The volume per atom of W2MoS9 (Cmmm) was to be brought to 26.58 Å³, within 0.03 Å³, by choice of the pressure. The runs used PBEsol in GPAW. Runs were possible only at the following settings: 0, 0.5, 1 and 2 GPa.

A first run at 0 GPa gave 27.29 Å³. The value so far was too high. Since pressure lowers the volume per atom, the next run used 0.5 GPa, which gave 27.11 Å³.

The last two runs, joined by a straight line, met the target near 1.97 GPa. The next run used 2 GPa, as near as was available, and gave 26.59 Å³. With this the target was reached within the tolerance. The search took three runs in total.